Which of 12 crystals that contain germanium has a Young's modulus of 130.97 GPa, to within 10.00 GPa? To find out, the Young's modulus is calculated for one candidate at a time with r2SCAN+D3(BJ) in the unnamed code. The mean nearest-neighbour distance of every candidate is known from earlier calculations and is listed here.

```
candidate          mean nearest-neighbour distance (Å)
SiGeSn2O8 (P2/m)                                  1.87
ZrGeO4 (Cmmm)                                     1.93
GaGeTe3 (P-31m)                                   2.59
GaInGe2Te6 (P312)                                 2.61
HfGeO4 (Cmmm)                                     1.93
ZrHfTiGeO8 (P2)                                   1.92
InGeTe3 (P-31m)                                   2.63
GeSnSe2S2 (P3m1)                                  2.55
MgGeO3 (R-3)                                      1.89
Zn2Ge2AsP3 (C2)                                   2.34
GeSnSe2S2 (Pm)                                    2.51
GeS2 (P4_2/nmc)                                   2.23
```

Previous results for crystals that contain germanium suggest a useful rule: where the mean nearest-neighbour distance is larger, the Young's modulus is mostly lower. The search makes use of this.

The search opens with GaInGe2Te6, and the result is 37.76 GPa. Too low, so we turn to a smaller mean nearest-neighbour distance, choosing Zn2Ge2AsP3 (2.34 Å), which gives 131.64 GPa. This is the crystal being sought, so the search ends here.